Search among crystals of space group Imm2 that contain nitrogen for a target density

Among 11 crystals of space group Imm2 that contain nitrogen, one with a density of 12.28 g/cm³, within 0.30 g/cm³, was sought. Each candidate was calculated in turn with PBEsol in VASP.

The table below gives the known mean atomic mass of each candidate.

| candidate | mean atomic mass (u) |
|---|---|
| Ga3AsPN | 55 |
| TaMoN2 | 76 |
| Al3As2N | 41 |
| BaSi6N8 | 28 |
| Al3Sb2N | 56 |
| Sc2AlIn2N5 | 42 |
| B3PN2 | 15 |
| CrMo2CN2 | 47 |
| Hf3Nb2C2N3 | 79 |
| B3AsN2 | 23 |
| Al3P2N | 26 |

For crystals of space group Imm2 that contain nitrogen, earlier results indicated that the density is mostly higher where the mean atomic mass is higher. This was used to pick candidates.

The first calculation, for B3PN2, gave a density of 3.31 g/cm³. The result was below the target, and the next candidate was chosen with a higher mean atomic mass. This was TaMoN2 (76 u), which gave 12.39 g/cm³. This crystal satisfied the target within the tolerance, and no further candidates were checked.